**Selecting one of the crystals that contain magnesium by its shear modulus**

Which of 12 crystals that contain magnesium has a shear modulus of 19.5 GPa, within 1.0 GPa? The shear modulus is calculated for one candidate at a time with PBE in VASP 6.6.1. For each candidate, the volume per atom is already known from earlier calculations. The values follow.

| candidate | structure | volume per atom (Å³) |
|---|---|---|
| Mg4TeSe3 | P-43m | 28.66 |
| Mg6Te3Se2S | P-62m | 23.28 |
| MgCd2Se3 | P6_3mc | 28.85 |
| Li2Y2MgSn | P-6m2 | 24.43 |
| Mg2CdSbCl3 | P4/mmm | 25.38 |
| MgGeSeS | R3m | 20.80 |
| K2MgZnF6 | Fm-3m | 13.67 |
| MgCdS2 | R3m | 24.56 |
| Mg4ZnSe5 | C2/m | 20.58 |
| MgBe3O4 | I-42m | 8.14 |
| Mg2Zn3CdSe3S3 | P31m | 23.82 |
| MgTe | wurtzite | 34.46 |

In crystals that contain magnesium, volume per atom and shear modulus mostly move in opposite directions, according to earlier results. So a larger volume per atom points to a lower shear modulus. This guides the choice. First comes MgBe3O4, with a shear modulus of 99.5 GPa. The result is above the target, so a crystal with a larger volume per atom comes next. This is MgCd2Se3, with 28.85 Å³. Its result is 14.9 GPa. A straight line through the last two results reaches the target at a volume per atom near 27.72 Å³. The closest candidate still left is Mg4TeSe3 (28.66 Å³), which gives 15.2 GPa. Since this falls short of the target, the search moves to a smaller volume per atom. Mg2CdSbCl3 has 25.38 Å³ and gives 23.1 GPa. The expected range for the volume per atom is 25.38 Å³ to 28.66 Å³. It follows from the results so far and the rule that guided the search. No untried candidate lies inside it. The closest result was Mg2CdSbCl3's, at 23.1 GPa. The search ends here.